**Matching a wanted bulk modulus among crystals that contain lithium**

We have 9 crystals that contain lithium and want one with a bulk modulus of 12 GPa, allowing 2 GPa. Calculations with PET-OMat-S in UPET 0.3.1 are made for one candidate at a time. Earlier calculations have already provided the volume per atom for all candidates. They are collected in the following table.

```
candidate    structure  volume per atom (Å³)
Li2NbZnO4        P-6m2                11.515
Cs2KLiCl4         P4mm                36.530
Li2FeO4           Cmcm                10.905
LiTi4CuS8        F-43m                18.284
CsLiCl2         P4/nmm                29.529
LiAg3Cl4         P-43m                25.844
BaCaLi2As2       P-3m1                23.942
LiMnAsO4           I-4                14.242
Na3Li4AgSe4      P-43m                22.134
```

Among crystals that contain lithium, a larger volume per atom has mostly gone together with a lower bulk modulus in earlier results, and this guides our choice.

The search opens with LiMnAsO4. Its bulk modulus is 50 GPa. The result is above the target. We therefore try BaCaLi2As2, with a larger volume per atom of 23.942 Å³, and obtain 40 GPa. This is too high, so we turn to a crystal with a larger volume per atom: CsLiCl2, whose volume per atom is 29.529 Å³. It gives 17 GPa. Too high, then, and so the next candidate should have a larger volume per atom. We take Cs2KLiCl4 (36.530 Å³) and find 11 GPa. That is close enough to the target of 12 GPa, so this crystal is our answer.